The question is at which biaxial strain in the (10-10) plane the minimum direct gap of Al2GaInO6 (R3) reaches 3.265 eV, within 0.003 eV. Calculations with PBE in Quantum ESPRESSO are used to answer it. Runs can be carried out at -3, -2, -1 and 0 %, and at no other setting.

A first run at 0 % gives 3.139 eV. The opening run, at an outermost setting, returned a value below the target. All remaining candidates lie on one side of it. The search continues with -1 %, which gives 3.208 eV.

The last two runs define a straight line that meets the target at roughly -1.8 %. The setting -2 % lies closest to this. It gives 3.255 eV. The value moved toward the target but did not reach it. A run further along, at -3 %, gives 3.271 eV. Between -3 % and -2 % there is no further setting to try. The target of 3.265 eV lies between their results, yet both miss the tolerance. The nearer result, 3.271 eV, belongs to -3 %. A linear estimate puts the crossing at about -2.6 %.

All runs discussed so far are collected in the following table, in the order of their execution.

```
strain (%)  minimum direct gap (eV)
0                             3.139
-1                            3.208
-2                            3.255
-3                            3.271
```